This search goes through 9 crystals that contain gold until one reaches a formation energy of −0.16 eV/atom within 0.01 eV/atom. Calculations use r2SCAN in GPAW 26.7.0, one candidate at a time. The mean atomic mass of each candidate is already known:

| candidate | structure | mean atomic mass (u) |
|---|---|---|
| RbAu5 | P6/mmm | 178 |
| CdAu2SiTe4 | I-42m | 131 |
| Au12Bi3Sb | Fmm2 | 195 |
| AuPd | Fd-3m | 152 |
| Ag5Au4 | I4/mmm | 147 |
| CuAu2Sn3 | P-6m2 | 136 |
| CuAu2Sn3 | C2/m | 136 |
| Au12Sn3Sb | Fmm2 | 178 |
| Ca2AuN | Heusler | 73 |

For crystals that contain gold, earlier results link a higher mean atomic mass to a higher formation energy in most cases. This trend guides which candidate is tried next.

For CuAu2Sn3 (C2/m), the first candidate, the calculated formation energy is −0.10 eV/atom.

Above the target, so the search turns to a lower mean atomic mass. CdAu2SiTe4, at 131 u, yields −0.16 eV/atom.

The search therefore ends here, with this crystal as the one sought.